At which thickness of a film with (110) faces does the density of states near the Fermi level of Ni2Si (antifluorite) reach 0.531 states/eV per atom, within 0.002 states/eV per atom? I answer this with r2SCAN calculations in the unnamed code. I took the structures from an earlier relaxation with PBE. The available settings are 5.6, 9.4, 13.2 and 16.9 Å. I cannot run the calculation at any other value.

At 5.6 Å, the first calculation yields 0.353 states/eV per atom. Because the first run, at the end of the range, gave a value that was too low, I could only move in one direction. I chose 9.4 Å and obtained 0.490 states/eV per atom.

The last step went the right way but not far enough, so I run further on at 16.9 Å. It gives 0.535 states/eV per atom. The target is between what 9.4 Å and 16.9 Å gave, so I go to 13.2 Å in between and get 0.531 states/eV per atom. That is within the tolerance, so the search stops here.